Here we search for the biaxial strain in the (001) plane that gives Al2GaInO6 (Cm) a band gap of 2.04 eV, within 0.01 eV. Each run is a calculation with PBE in VASP. We can only run the calculations at the following settings: -1, 0, +1 and +2 %. Values in between are not available.

We start at 0 % and get 2.13 eV. Since the value is too high and we do not yet know which way to go, we add a run at -1 %, which gives 2.22 eV. A linear estimate based on the last two runs points to about +1.0 %. At +1 %, the nearest available setting, the result is 2.03 eV. That is close enough to the target of 2.04 eV, so the search stops here after three runs.